Screening crystals of space group Pmm2 by effective electron mass

We search 12 crystals of space group Pmm2 for one with an effective electron mass of 0.400 mₑ, within 0.030 mₑ. One candidate at a time is calculated with PBE in SIESTA. The crystal structures were relaxed beforehand with a different method, PBEsol. The table below lists the band gap for each candidate. These values come from earlier calculations.

```
candidate      band gap (eV)
CaZr2PbO6              3.339
Sr2TiSnO6              2.235
Cs2Pb2IBr2Cl3          1.600
SrZr2PbO6              3.387
Rb2Pb2IBr2Cl3          1.668
Sr2HfTiO6              2.396
Sr2HfPbO6              0.878
MgZr2PbO6              2.817
LaNbPb2S5O             0.917
Ga4SbAs2P              0.331
BaZr2PbO6              3.311
LaNbPb2S2O4            1.463
```

To decide which candidate to try, we use what is known about crystals of space group Pmm2. Earlier results show that those with a larger band gap mostly have a larger effective electron mass.

We start with Sr2HfTiO6, which gives 1.645 mₑ. Too high. Following the rule of thumb, we pick Ga4SbAs2P, with a smaller band gap of 0.331 eV. The result is 0.038 mₑ. Linear estimate: a band gap of about 0.796 eV. Nearest candidate left: Sr2HfPbO6, with 0.878 eV. Result: 0.249 mₑ. From the last two results, a straight line points to a band gap near 1.269 eV. LaNbPb2S2O4 is nearest among those left, with 1.463 eV, and gives 0.430 mₑ. This matches the target of 0.400 mₑ within the tolerance, so this crystal is the one we are looking for.